The aim is to find, among 11 crystals of two elements, one whose volume per atom comes to 22.7 Å³, within 0.7 Å³. I ran MS2 in VASP for one candidate at a time. The table below gives the known mean atomic mass of every candidate.

```
candidate    structure  mean atomic mass (u)
CuO           wurtzite                 39.77
PbSe         CsCl type                143.09
InPd         CsCl type                110.62
WC             WC type                 97.93
Mn3Sb       Cu3Au type                 71.64
BP         zinc blende                 20.89
ZnS           wurtzite                 48.72
InTe         rock salt                121.21
CdTe       zinc blende                120.00
PtTe         NiAs type                161.34
GaAs          wurtzite                 72.32
```

For crystals of two elements, the earlier data suggest a pattern: the mean atomic mass and the volume per atom mostly rise together. So when I needed a larger volume per atom, I looked at candidates with a higher mean atomic mass.

1. The first candidate was BP. Its volume per atom came out as 11.6 Å³.
2. The result was below the target, so the next run was GaAs, with its higher mean atomic mass of 72.32 u. It gave 22.6 Å³.

That matches the target of 22.7 Å³ within the tolerance, which makes this crystal the one sought. The search took two runs.